### Finding the biaxial strain in the (001) plane that gives TiSiO4 (Cmmm) a chosen volume per atom

What biaxial strain in the (001) plane gives TiSiO4 (Cmmm) a volume per atom of 8.81 Å³, within 0.02 Å³? PET-MAD-S 1.6+D3(BJ) calculations in UPET 0.3.1 provide the answer. Calculations are available only at -1.5, -0.75, 0, +0.75 and +1.5 %.

A first run at 0 % yields 9.00 Å³. So far the result is too high, and stretching a crystal usually gives it more volume. The search therefore continues with −0.75 %, giving 8.90 Å³. Through the last two results, a straight line meets the target at about −1.43 %, so the next run is at −1.5 %. It gives 8.81 Å³. This meets the target of 8.81 Å³ within the tolerance after three runs.